## Finding a crystal with a wanted density of states near the Fermi level among films with (110) faces that contain zinc

In this example, the question is which of 14 films with (110) faces that contain zinc has a density of states near the Fermi level of 0.74 states/eV per atom, within 0.03 states/eV per atom. We calculate the density of states near the Fermi level for one candidate at a time, using PBE in GPAW 26.7.0. Earlier calculations give the mean nearest-neighbour distance of each candidate, listed in the table below.

| candidate | crystal structure | film | mean nearest-neighbour distance (Å) |
|---|---|---|---|
| ZnRuB4(110) | Pmm2 | 7.3 Å | 1.83 |
| ScZnAlPd(110) | F-43m | 4.5 Å | 2.63 |
| ZnCu(110) | – | 8 Å, Cu at the surface | 2.57 |
| MnZn2Cu(110) | P4/mmm | 3.8 Å | 2.60 |
| ZnNi(110) | P4/mmm | 7.7 Å | 2.49 |
| Ti2ZnSi(110) | Pmmm | 4.5 Å | 2.64 |
| TiZn2Cu(110) | – | 8 Å, Ti at the surface | 2.66 |
| ZnRhIrGe(110) | F-43m | 4.3 Å | 2.58 |
| ZrHfZn2(110) | P4mm | 8.7 Å | 2.78 |
| YZn2Cu3(110) | – | 7 Å, Zn at the surface | 2.71 |
| Zn2NiCu(110) | – | 8 Å, Ni at the surface | 2.52 |
| MnZn(110) | CsCl type | 12.7 Å | 2.59 |
| MnZnPd2(110) | Pmmm | 6.7 Å | 2.64 |
| Zn2CuAg(110) | – | 8 Å, Ag at the surface | 2.60 |

Earlier results for films with (110) faces that contain zinc show that those with a larger mean nearest-neighbour distance mostly have a higher density of states near the Fermi level. We can use this to guide the choice.

1. First on the list is ZnRhIrGe(110), which gives a density of states near the Fermi level of 0.67 states/eV per atom.
2. That falls short, so the next candidate is Ti2ZnSi(110), with a larger mean nearest-neighbour distance of 2.64 Å. Its result is 1.20 states/eV per atom.
3. Next, we draw a straight line through the last two results. It meets the target near a mean nearest-neighbour distance of 2.59 Å, so we take MnZn(110), the closest remaining candidate at 2.59 Å, and get 0.74 states/eV per atom.

This is the crystal we were looking for, so the search is finished.